Calculations with PBEsol, carried out in VASP, are used to find the thickness of a film with (11-20) faces that brings the mean nearest-neighbour distance of AlP (wurtzite) to 2.3384 Å, within 0.0020 Å. Calculations are available only at the following settings: 3.9, 7.7, 11.6 and 15.4 Å.

A first calculation at 15.4 Å returns 2.3445 Å.
Too high a value at the very first setting, which lies at one end of the range, leaves settings on one side only. Of these, 7.7 Å is tried next and gives 2.3255 Å.
The runs at 7.7 Å and 15.4 Å enclose the target. The next one, at 11.6 Å, returns 2.3372 Å.
With that, the result lies within the tolerance, and the search stops after three runs.